Problem: which of 12 crystals of three elements has a minimum direct gap of 4.597 eV, within 0.200 eV? The minimum direct gap is calculated for one candidate at a time with PBEsol in the unnamed code.

For each candidate, the mean nearest-neighbour distance from earlier calculations is listed here.

```
candidate  structure  mean nearest-neighbour distance (Å)
In3AsP2        I-4m2                               2.5655
YIn3C3      P6_3/mmc                               2.3043
GaAlSb2         P3m1                               2.6526
AlAgS2      P6_3/mmc                               2.3467
LiIO3           P6_3                               1.8795
BaTiO3          P4mm                               2.0838
AlInAs2         P3m1                               2.5197
GaAlAs2         P3m1                               2.4510
Si2N2O        Cmc2_1                               1.6693
LiNbO3           R3c                               1.9162
RbReO4        I4_1/a                               1.9300
LiAlO2      P4_12_12                               1.8057
```

Among crystals of three elements, earlier results show that the minimum direct gap is mostly smaller where the mean nearest-neighbour distance is larger. This rule guides the search.

To start, we take Si2N2O, which gives 4.939 eV. Too high, then. Next is LiAlO2, whose mean nearest-neighbour distance of 1.8057 Å is larger, and it yields 4.634 eV. Since this crystal meets the target, the search is complete after two runs.